Aim of this experiment: find the biaxial strain in the (010) plane that brings the in-plane stress of TaNbN2 (C2) to 6.08 GPa (tolerance 0.60 GPa). Method: PBE, as implemented in VASP. In this protocol, the allowed settings are fixed to -1, -0.5, +0.5 and +1 %. Intermediate settings cannot be run.

We begin with -0.5 %, which yields -3.06 GPa. Known from physics: more stretching needs more tensile stress. With the current value too low, the search moves to +1 % and obtains 5.73 GPa. The result is within the tolerance, which completes the search. In total we made two runs.